**The biaxial strain in the (001) plane required for a chosen band gap in BaSrTi2O6 (I4mm)**

Our task is to locate the biaxial strain in the (001) plane that brings the band gap of BaSrTi2O6 (I4mm) to 1.86 eV, within 0.01 eV, by means of PBEsol calculations in VASP 6.6.1. The search is restricted to the settings at which runs can be performed, namely -2.4, -1.2, 0, +1.2 and +2.4 %.

At 0 %, the initial run gives 1.82 eV. This is too low. With a single run the direction is not yet known, so a second run is made at -2.4 %. It gives 1.89 eV. A straight line through the last two runs reaches the target at about -1.4 %. The nearest available setting is -1.2 %, which gives 1.86 eV. The result is within the tolerance, so the target of 1.86 eV is met and no further runs are needed.